The aim is to find the biaxial strain in the (100) plane at which GaNi5P (P4/mmm) has a strain normal to the plane of 1.20 %, to within 0.20 %. The runs use HSE12 in the unnamed code. Only the settings -1.6, -0.8, +0.8 and +1.6 % are available, so the search is limited to these values.

Run one is at +0.8 %. It gives -0.78 %.

Because a crystal that is stretched in a plane usually gets thinner across it and the current value is too low, the next setting to try is -1.6 %. This yields 1.59 %.

The target lies between the results at -1.6 % and +0.8 %, so we run at -0.8 %, which lies between them. It gives 0.78 %.

Between the neighbouring settings -1.6 % and -0.8 % lies the target of 1.20 %, and neither result is within the tolerance. The nearest is -1.6 %, at 1.59 %. Linear interpolation between the two results places the target at roughly -1.21 %.